Locating a target minimum direct gap among films that contain nitrogen

This search covers 11 films that contain nitrogen, and the aim is a minimum direct gap of 0.586 eV within 0.080 eV. Candidates are calculated one by one with PBE in Quantum ESPRESSO.

Earlier calculations give the mean nearest-neighbour distance of each candidate, as listed below.

| candidate | crystal structure | film | mean nearest-neighbour distance (Å) |
|---|---|---|---|
| ScN(11-20) | P6_3/mmc | 5.5 Å | 2.067 |
| Al4N3F3(100) | C2 | 8.2 Å | 1.858 |
| SiGeN2O(010) | Cc | 11.4 Å | 1.697 |
| Sc2AlN3(001) | I4/mmm | 13.1 Å | 2.074 |
| ScIn2N3(100) | Cmc2_1 | 5.3 Å | 2.084 |
| YSc2InN4(100) | I-4m2 | 4.7 Å | 2.184 |
| CdGeN2(11-20) | R3m | 8.4 Å | 1.927 |
| InAlN2(100) | Pna2_1 | 8.6 Å | 1.906 |
| Sr2NF(11-20) | R-3m | 7.6 Å | 2.438 |
| ScGaN2(11-20) | P3m1 | 10.2 Å | 1.965 |
| BaCSNCl(010) | P2_1/m | 7.0 Å | 1.978 |

For films that contain nitrogen, earlier results point to a link: a larger mean nearest-neighbour distance usually comes with a smaller minimum direct gap. The search uses this as a guide.

A first calculation, for Al4N3F3(100), yields a minimum direct gap of 2.438 eV. With the result too high, YSc2InN4(100) is chosen for its larger mean nearest-neighbour distance of 2.184 Å. It yields 0.886 eV. The value lies above the target, so the search turns to a larger mean nearest-neighbour distance and takes Sr2NF(11-20), at 2.438 Å. This gives 0.565 eV. Here the search stops, since this crystal meets the target within the tolerance.